Using VASP with r2SCAN+D3(BJ), effective hole mass is calculated candidate by candidate to find which of 8 crystals that contain molybdenum reaches 0.73 mₑ within 0.01 mₑ.

Earlier calculations give the minimum direct gap of each candidate, as listed below.

| candidate | structure | minimum direct gap (eV) |
|---|---|---|
| W3MoS8 | R3m | 1.86 |
| W3MoTe4Se4 | Cm | 1.17 |
| WMoSe3S | P2_1/m | 1.45 |
| Mo2Se3S | P3m1 | 1.21 |
| WMo3Se2S6 | Pm | 1.55 |
| W2Mo2SeS7 | Pm | 1.53 |
| Mo2TeSe3 | Imm2 | 0.96 |
| WMo3Se2S6 | Pmm2 | 1.41 |

Within crystals that contain molybdenum, previous results link a larger minimum direct gap mostly to a smaller effective hole mass. The next candidate is chosen with this in mind. We begin with Mo2TeSe3, obtaining 1.09 mₑ. Since the value is too high, W2Mo2SeS7 is tried next, having a larger minimum direct gap of 1.53 eV. It yields 0.73 mₑ. After two runs, W2Mo2SeS7 is found to give 0.73 mₑ, which meets the target.